## A crystal with a chosen density of states near the Fermi level from among crystals that contain niobium

Among 11 crystals that contain niobium, we look for a density of states near the Fermi level of 0.829 states/eV per atom, allowing 0.030 states/eV per atom. Candidates are calculated one after another with HSE06 in the unnamed plane-wave code.

The table below lists the mean nearest-neighbour distance for every candidate, taken from earlier calculations.

```
candidate,structure,mean nearest-neighbour distance (Å)
Nb3Mo,Fm-3m,2.808
NbRuMo2,P4/mmm,2.715
NbMoSi4,P4/mmm,2.615
Nb2V2CN3,P4mm,2.044
NbVMo2,F-43m,2.707
Nb2GaC,R3m,2.333
Nb4MoC2N3,P-6m2,2.203
Zr3NbC4,Cmmm,2.289
NbAl5Co4,P4/mmm,2.475
Zr2Nb4C3,P-3m1,2.212
BaNaNb2O6,P4/mmm,2.171
```

Among crystals that contain niobium, a larger mean nearest-neighbour distance has mostly gone with a higher density of states near the Fermi level in earlier results. We use this to pick candidates.

The first candidate is Zr3NbC4, with a density of states near the Fermi level of 0.169 states/eV per atom. Since the value falls short, we try Nb3Mo, whose mean nearest-neighbour distance is larger at 2.808 Å. It gives 0.936 states/eV per atom. Drawing a straight line through the latest two results gives a mean nearest-neighbour distance of about 2.736 Å. We calculate NbRuMo2 (2.715 Å) and obtain 0.825 states/eV per atom. The search ends here, since this crystal is the one that matches 0.829 states/eV per atom.